Task: find the biaxial strain in the (0001) plane at which Ti (hcp) has a volume per atom of 16.51 Å³ (tolerance 0.03 Å³). Method: PBEsol, in Quantum ESPRESSO. Only the settings -1.6, -0.8, 0, +0.8 and +1.6 % are available for calculation.

The first run is at 0 % and gives 16.72 Å³.

Result so far: too high. Known relation: stretching a crystal usually gives it more volume. Next setting accordingly: -0.8 %. Value: 16.57 Å³.

Right direction, too short. Next run at -1.6 %: 16.42 Å³.

The available settings do not reach 16.51 Å³ within the tolerance. The bracketing neighbours are -1.6 % and -0.8 %, and the closer of the two is -0.8 %, with 16.57 Å³. Joining the two results by a straight line, the target corresponds to about -1.12 %.

The following table gives every run above, in chronological order.

| strain (%) | volume per atom (Å³) |
|---|---|
| 0 | 16.72 |
| -0.8 | 16.57 |
| -1.6 | 16.42 |